Which of 11 crystals of four elements has a band gap of 2.83 eV, within 0.10 eV? The band gap is calculated with HSE06 in the unnamed code, one candidate at a time. All calculations start from structures relaxed earlier with PBEsol. Known beforehand for all candidates is the mean atomic mass, given here:

| candidate | mean atomic mass (u) |
|---|---|
| Sc2GeTe2Se2 (Imm2) | 82 |
| K3Ta2NbSe9 (P4/mmm) | 86 |
| LuYO2F2 (R3m) | 56 |
| BaPIO2 (Cmcm) | 65 |
| InGeBiSe4 (I-4m2) | 102 |
| SiGeSn6O16 (Immm) | 45 |
| Ba2TaBiO6 (Pmm2) | 76 |
| Li2WGeO6 (P4/m) | 37 |
| Ba2Zn3As2O2 (I4/mmm) | 73 |
| Cd2Co3Ni3N2 (Pmmm) | 61 |
| Fe4Co4CN (P4/mmm) | 49 |

For crystals of four elements, earlier results link a higher mean atomic mass to a smaller band gap in most cases. Candidates are chosen with this in mind.

Run 1: Li2WGeO6, with a band gap of 2.98 eV.

Too high. A crystal with a higher mean atomic mass is chosen, SiGeSn6O16 (45 u), and gives 2.91 eV.

This crystal is the one sought, and the search stops after two runs.